Which strain along [001] under uniaxial stress gives Ti2Ta2Co5Ni (P4mm) a volume per atom of 13.283 Å³, within 0.009 Å³, is determined here by calculations with PET-OMat-S in UPET 0.3.1. Runs could be performed at -2, -1, 0, +1 and +2 % and at no other settings.

To begin with, a run at +2 % gives 13.341 Å³.

The value so far was too high. Since stretching a crystal usually gives it more volume, the next run moved to 0 %, which gave 13.255 Å³.

By a linear estimate from the last two runs, the target lies at about +0.7 %. At +1 %, the nearest setting available, the value is 13.300 Å³.

For the neighbouring settings 0 % and +1 %, the results fall on either side of 13.283 Å³ and both lie outside the tolerance. +1 % is the closer, with 13.300 Å³. A straight line between the two results meets the target at about +0.6 %.